For W5Se4S6 (Cm), the biaxial strain in the (001) plane was sought at which the volume per atom equalled 17.778 Å³ to within 0.030 Å³. All runs used PBE+D3(BJ) in VASP. The available runs covered -2.4, -1.6, -0.8 and 0 %, and nothing in between or beyond.

The search started at 0 %, which gave 18.382 Å³. The last result was too high. The next setting, -1.6 %, was chosen on the side indicated by the fact that stretching a crystal usually gives it more volume. It gave 18.002 Å³. By linear estimate from the two latest runs, the target lay near -2.54 %. The next run used -2.4 % and gave 17.798 Å³. The result met the target of 17.778 Å³ within the tolerance, so no further runs were made.